Adjustment of the maximum zone-centre phonon frequency without LO shift of Ga2SiTe (P3m1) through the biaxial strain in the (0001) plane

Calculations with PBE+D3(BJ), performed in GPAW 26.7.0, are used to find the biaxial strain in the (0001) plane that brings the maximum zone-centre phonon frequency without LO shift of Ga2SiTe (P3m1) to 361.26 cm⁻¹ within 3.00 cm⁻¹. The set of settings for which runs are possible is limited to -1, 0, +1 and +2 %.

A first run at 0 % gives 383.14 cm⁻¹. A second run is required because the first value lies above the target and a single point does not indicate the direction. At +2 %, 354.89 cm⁻¹ is obtained.

The target lies between the results at 0 % and +2 %, so the next calculation is carried out at +1 %, giving 369.18 cm⁻¹. The search was ended without a match. Although 361.26 cm⁻¹ lies between the results of +1 % and +2 %, adjacent in the set of available settings, both deviate by more than the tolerance. The nearest value, 354.89 cm⁻¹, was obtained with +2 %, and interpolation places the target at about +1.6 %.